Using HSE06 in VASP, the ionisation energy is calculated for one candidate after another, in order to find which of 13 films with (11-20) faces reaches 5.82 eV within 0.07 eV. All calculations use crystal structures that had previously been relaxed with PBEsol.

The values of band gap from earlier calculations are collected in the following table.

| candidate | crystal structure | film | band gap (eV) |
|---|---|---|---|
| GeSn2Te2S(11-20) | P3m1 | 6.3 Å | 0.669 |
| BaNiO3(11-20) | P6_3mc | 11.2 Å | 2.674 |
| LiSbTe2(11-20) | R-3m | 4.3 Å | 1.675 |
| GaBP2(11-20) | P3m1 | 7.0 Å | 1.634 |
| HgSe(11-20) | wurtzite | 4.3 Å | 2.204 |
| NaBiS2(11-20) | – | 8 Å, Bi at the surface | 2.498 |
| AgBiPI(11-20) | R3m | 4.1 Å | 1.317 |
| AlGaPN(11-20) | P3m1 | 7.0 Å | 2.029 |
| MgSnO3(11-20) | R-3 | 7.9 Å | 2.884 |
| SrCd2SbAs(11-20) | – | 9 Å, As at the surface | 1.065 |
| AlGaSbP(11-20) | P3m1 | 6.1 Å | 1.032 |
| AlAs(11-20) | wurtzite | 12.0 Å | 2.236 |
| Mg4TeSeS2(11-20) | P3m1 | 8.4 Å | 3.361 |

Earlier results for films with (11-20) faces show that those with a larger band gap mostly have a higher ionisation energy. This guides the choice of candidates.

Starting with Mg4TeSeS2(11-20), the calculated ionisation energy is 6.34 eV. To lower the result, the search moves to a smaller band gap: MgSnO3(11-20), with 2.884 eV, gives 7.91 eV. The value for MgSnO3(11-20) departs from the target, contrary to expectation from the band gap. Other factors evidently play a part. The search proceeds. Since the value is too high, a candidate with a smaller band gap is chosen, namely AlGaSbP(11-20) (1.032 eV). The calculation gives 5.45 eV. A straight line through the last two results puts the target at a band gap of about 1.311 eV. Of the crystals left, AgBiPI(11-20) comes nearest, with 1.317 eV. It gives 4.95 eV. The result for AgBiPI(11-20) moved away from the target, contrary to the rule of thumb. The band gap is therefore not all that determines the result. The search continues. As the value falls short of the target, the next candidate should have a larger band gap. This is AlGaPN(11-20), at 2.029 eV, which gives 5.85 eV. As this agrees with the target value of 5.82 eV within the tolerance, this crystal is the one sought.